Finding the pressure that gives NaBH4O4 (P2_1/c) the wanted band gap

The question here is at which pressure the band gap of NaBH4O4 (P2_1/c) reaches 5.161 eV, within 0.010 eV. We answer it with PBE+D3 calculations in CP2K 2026.2. All geometries were relaxed with PBE+D3(BJ) beforehand. Only a fixed set of settings is available for runs, namely 0, 0.5, 1 and 2 GPa.

Starting at 0 GPa, we get 5.137 eV. The first run already used the setting at one end of the range, and the result came out too low. That leaves only the settings on one side, so the next run uses 0.5 GPa, which gives 5.195 eV. No setting hits the target here. 0 GPa and 0.5 GPa sit next to each other and their results bracket 5.161 eV, yet both miss the tolerance. The nearest one is 0 GPa, at 5.137 eV, and interpolating linearly between them puts the target at roughly 0.21 GPa.